**Reaching a target lattice parameter a in Al (fcc) through the share of Al replaced by Ni**

To find the share of Al replaced by Ni at which Al (fcc) has a lattice parameter a of 4.02 Å (within 0.03 Å), I ran MACE-MPA-0 calculations in MACE. Runs are restricted to the following settings: 0, 25, 75 and 100 %.

The first run is at 100 % and gives 3.52 Å. The opening run was at the limit of the settings and gave too low a value. All other settings are therefore on the same side, and 75 % came next. It returned 3.56 Å. That moved toward the target without reaching it, so the next run is at 25 %. It gives 3.81 Å. The last step helped but did not go far enough. At 0 %, further in the same direction, the result is 4.04 Å. That is within the tolerance, so the search stops here. Between the calculated points, 4.02 Å would be hit at about 2.2 %.